This example shows how to search for the strain along [001] under uniaxial stress that brings the density of HfPtSi (half-Heusler) to 11.65 g/cm³, within 0.01 g/cm³. Each run is a PBE calculation in GPAW. Runs are possible at 0, +1, +2 and +3 %, and at no other settings in between or beyond these.

We begin at 0 %, which gives 11.71 g/cm³. So far the value is too high. Since stretching a crystal usually lowers its density, the next setting to try is +2 %, which gives 11.65 g/cm³. This lies within the tolerance, so the search is finished after two runs.